Which pressure gives Sn3SeS5 (P3m1) a lattice parameter c of 16.9254 Å, within 0.0300 Å? Runs with PBE+D3(BJ) in VASP settle it. Runs are possible only at the following settings: 0, 0.5, 1 and 1.5 GPa.

First run: 0 GPa, result 17.5083 Å. The value so far is too high. Since pressure usually shortens the lattice parameters, the next setting is 1 GPa. It gives 17.0939 Å. A straight line through the last two runs reaches the target at about 1.41 GPa. The nearest available setting is 1.5 GPa, which gives 16.9331 Å. That result is close enough to 16.9254 Å. The search stops after three runs.